This section determines which biaxial strain in the (0001) plane brings the mean nearest-neighbour distance of SiC (P6_3mc) to 1.864 Å within 0.001 Å, using PET-OMAD-S in UPET. Calculations are available only at -1.6, -0.8, 0, +0.8 and +1.6 %.

The initial run is made at 0 % and gives 1.886 Å. It is known that stretching a crystal usually moves its atoms apart. Given a result that is too high, the search continued with -1.6 %, which gave 1.864 Å. This satisfies the tolerance around the target 1.864 Å, and the search concludes after two runs.